## Which biaxial strain in the (001) plane gives CoNiSiGe (P2_1) the wanted strain normal to the plane

The question was at which biaxial strain in the (001) plane the strain normal to the plane of CoNiSiGe (P2_1) reached 1.031 %, within 0.200 %. We answered it with PBEsol calculations in VASP 6.6.1. We could run the calculations at -2, -1, +1 and +2 % and at no other settings.

The search began at +2 %, which gave -1.878 %. A crystal that is stretched in a plane usually gets thinner across it. The value so far was too low, so this fixed the side to search. We ran +1 % and obtained -0.995 %. The linear estimate from the last two runs was about -1.3 %. The nearest setting we could use was -1 %. There the value was 1.147 %. The result was close enough to the target of 1.031 %. The search ended after three runs.